Target: a volume per atom of 13.005 Å³ within 0.060 Å³ for Ca2ZrSnO6 (Fm-3m). Variable: pressure. Calculations: PBEsol, Quantum ESPRESSO. Given: calculations can be carried out at 0, 5, 10, 15 and 20 GPa and at no intermediate or further setting.

The first run is at 0 GPa and gives 13.357 Å³. Result so far: too high. Known relation: pressure lowers the volume per atom. Next setting accordingly: 10 GPa. Value: 12.660 Å³. The linear estimate is about 5.1 GPa, and the nearest setting available is 5 GPa. It gives 12.983 Å³. This is within the tolerance, and the search ends.

Each run described above appears below, listed in the order it was made.

```
pressure (GPa)  volume per atom (Å³)
0                             13.357
10                            12.660
5                             12.983
```